### Which of the films with (11-20) faces has the wanted ionisation energy

We look for a crystal with an ionisation energy of 5.13 eV within 0.06 eV among 12 films with (11-20) faces. Each candidate gets its own HSEsol calculation in the unnamed code. A relaxation with PBE provides the crystal structures used here. The table below lists the band gap for each candidate, taken from earlier calculations.

| candidate | crystal structure | film | band gap (eV) |
|---|---|---|---|
| CdHgTeSe(11-20) | P3m1 | 4.5 Å | 2.5 |
| LiGaTe2(11-20) | – | 11 Å, Te at the surface | 1.4 |
| YScIn2N4(11-20) | – | 7 Å, Y at the surface | 2.1 |
| Ga3SbAs2(11-20) | P3m1 | 8.4 Å | 1.4 |
| ZnHg2SeS2(11-20) | P3m1 | 8.3 Å | 1.7 |
| AlInCu2O4(11-20) | P-3m1 | 6.2 Å | 1.7 |
| AlInO3(11-20) | R3m | 9.8 Å | 2.7 |
| ZnAlInO4(11-20) | R3m | 4.9 Å | 2.6 |
| ScInN2(11-20) | – | 7 Å, Sc at the surface | 2.3 |
| AlGa2In2As5(11-20) | R3m | 4.2 Å | 2.3 |
| SnPb4Te2Se3(11-20) | R3m | 8.9 Å | 1.4 |
| AlIn4Sb3As2(11-20) | R3m | 9.0 Å | 1.3 |

Earlier results on films with (11-20) faces guide the search. In that group, crystals whose band gap is larger mostly have a higher ionisation energy. The search begins with LiGaTe2(11-20) and obtains 5.76 eV. The result exceeds the target. Next comes AlIn4Sb3As2(11-20), whose band gap is smaller at 1.3 eV, and it yields 5.14 eV. This meets the target 5.13 eV, so this crystal is the one we look for. The search ends after two runs.